**Finding a target Debye temperature among crystals of space group P2_1/c**

Using MACE-MPA-0 in MACE, we calculate the Debye temperature of candidates from a set of 13 crystals of space group P2_1/c, one at a time, until one lies within 10 K of 469 K. The table below lists the mean nearest-neighbour distance of each candidate, taken from earlier calculations.

```
candidate,mean nearest-neighbour distance (Å)
YTaO4,2.029
CaLa2HfO6,2.173
IrRuSe4,2.492
TaPO,2.181
Sn2Sb2O7,1.973
La2Te2BrCl,3.143
Y2Si2O7,1.757
TiWO4,1.974
YScTi2O6,1.998
HfVO4,1.967
FeTeS,2.368
TaNbO4,2.037
TaSeN,2.228
```

Among crystals of space group P2_1/c, a larger mean nearest-neighbour distance mostly goes with a lower Debye temperature, according to earlier results. That helps us decide which candidate to try.

For TaNbO4, the first crystal we try, the result is 452 K.

To bring the result up, we choose TiWO4, whose mean nearest-neighbour distance of 1.974 Å is smaller. Its result is 469 K.

This crystal meets the target of 469 K within the tolerance, so we stop after two runs.